Here we go through 11 crystals that contain phosphorus, calculating the Young's modulus of one at a time with PET-OMat-S in UPET, until one reaches 256.1 GPa within 9.0 GPa.

The table below lists the formation energy of each candidate, taken from earlier calculations.

```
candidate          formation energy (eV/atom)
In8As5P3 (Amm2)                       −0.2281
Mg2Si2As3P (C2)                       −0.3320
TaNb5P6 (Amm2)                        −0.9788
Al3Ga2InAsP5 (Cm)                     −0.4535
Al7As2P3N2 (Imm2)                     −0.5856
TaNb3P2N2 (Pm)                        −0.8948
Ni2AsPS2 (P2_1)                       −0.3508
TaNb2P3 (Cm)                          −0.9642
Al5Sb4P (Imm2)                        −0.2150
TaNb3P3N (Pm)                         −0.8570
GaIn4Bi2P3 (Imm2)                     −0.0745
```

For crystals that contain phosphorus, earlier results suggest that as the formation energy rises, the Young's modulus tends to fall. That helps in choosing which candidate to try.

1. The first candidate is Ni2AsPS2, and its Young's modulus comes out as 151.2 GPa.
2. Since the value is too low, we move to Al7As2P3N2, which has a lower formation energy (−0.5856 eV/atom). The result is 130.8 GPa.
3. The result for Al7As2P3N2 moved away from the target, against the rule of thumb. So the formation energy is not all that counts. We continue the search. We need a higher value, so we choose TaNb2P3 with its lower formation energy of −0.9642 eV/atom. It gives 277.6 GPa.
4. From the last two results, a linear estimate suggests a formation energy of about −0.9088 eV/atom. We take TaNb3P2N2, the nearest remaining crystal at −0.8948 eV/atom, and get 258.9 GPa.

This crystal meets the target of 256.1 GPa, so the search stops after four runs.